Which share of Hf replaced by Zr gives Hf3AlN (Cmcm) the density we want

At what share of Hf replaced by Zr does the density of Hf3AlN (Cmcm) come to 9.8 g/cm³ (within 0.3 g/cm³)? To find out, we ran PBEsol calculations in the unnamed code. Only a fixed set of settings is available for runs, namely 0, 33.3, 66.7, 83.3 and 100 %.

We start at 0 % and get 11.7 g/cm³. With the first run at one end of the range and its value too high, the remaining choices all lie on one side. Running 66.7 % gives 7.9 g/cm³. From a straight line through the last two points, the target should be at roughly 33 %. At 33.3 %, the nearest setting, we get 9.8 g/cm³. That lands within the tolerance, so we are done after three runs.